The exercise asked which of 14 crystals of space group I4_1/amd had a volume per atom of 12.41 Å³, within 0.60 Å³. The volume per atom was calculated with PBE in the unnamed code, one candidate at a time. We already had the mean atomic mass for all candidates, as shown in the table.

| candidate | mean atomic mass (u) |
|---|---|
| Zn2H | 44 |
| Be2Hg | 73 |
| BBr2 | 57 |
| Ir2O | 133 |
| InP2 | 59 |
| Mo2Si | 73 |
| MgH2 | 9 |
| Ir | 192 |
| Cr | 52 |
| ZnRe2 | 146 |
| BeGa2 | 49 |
| Ti2Os | 95 |
| HfSiO4 | 45 |
| Ba2Sr | 121 |

The choice was guided by earlier results for crystals of space group I4_1/amd: among them, a higher mean atomic mass mostly came with a larger volume per atom.

The first candidate was HfSiO4, whose volume per atom came out as 11.07 Å³.

The last value fell short of the target, so Cr, with its higher mean atomic mass of 52 u, was calculated next, giving 12.34 Å³.

This crystal fell within the tolerance, so the search was complete after two runs.